Question: which of 13 crystals that contain oxygen reaches a volume per atom of 13.34 Å³, within 0.30 Å³? I answer it one calculation at a time, with PBE in VASP 6.6.1. The table gives the known mean atomic mass of every candidate.

| candidate | structure | mean atomic mass (u) |
|---|---|---|
| Hf2Si4SnPbO16 | Imm2 | 43.80 |
| Sr2NbSnO6 | P4/m | 48.29 |
| Ba2MnMoO6 | Fm-3m | 52.15 |
| Rb2ScTa2O8 | P4/mmm | 54.29 |
| Rb3K3Ag2O2 | Pmmm | 62.14 |
| Ba2SrSn3O9 | P-3m1 | 57.49 |
| NaYO2 | R-3m | 35.97 |
| ZrW3O8 | P-4m2 | 64.23 |
| In2PO5 | P-1 | 42.58 |
| ScTaSi2O8 | I-4 | 34.17 |
| Ga6BiPO14 | R3m | 40.10 |
| GaIn2BiO6 | R3 | 60.43 |
| Gd8SeS3O8 | P-3m1 | 78.06 |

Previous results for crystals that contain oxygen link mean atomic mass and volume per atom. Those with a higher mean atomic mass mostly have a larger volume per atom, and I choose on that basis.

Starting with Gd8SeS3O8: 17.58 Å³. The result is above the target, so the next pick has a lower mean atomic mass. That is Rb3K3Ag2O2, with 62.14 u, and it gives 33.94 Å³. Against expectation, Rb3K3Ag2O2 ends up further from the target. Other things besides the mean atomic mass matter. I carry on. Being too high, the result points towards a lower mean atomic mass. The choice falls on ScTaSi2O8 (34.17 u), which gives 9.64 Å³. A linear estimate gives a mean atomic mass of about 38.43 u. Among the remaining candidates, Ga6BiPO14 is closest with 40.10 u. It gives 12.17 Å³. A straight line through the last two results puts the target at a mean atomic mass of about 42.84 u. Of those left, In2PO5 comes nearest, at 42.58 u. It gives 13.13 Å³. That matches 13.34 Å³, so the search ends here.